For Ba4Zr3TiO12 (P4/mmm), we want the pressure that gives a lattice parameter a of 4.127 Å within 0.003 Å. Calculations with PET-MAD-S 1.6 in UPET settle this. Keep in mind that runs can be done only at 0, 2, 4, 6 and 8 GPa.

The first run, at 6 GPa, gives 4.113 Å. Because pressure usually shortens the lattice parameters, a value that is too low calls for 2 GPa next. This run gives 4.145 Å. From the last two runs, a linear estimate places the target at about 4.3 GPa. At 4 GPa, the nearest available setting, we obtain 4.129 Å. This meets the target of 4.127 Å within the tolerance, so no further runs are needed. In total the search took three runs.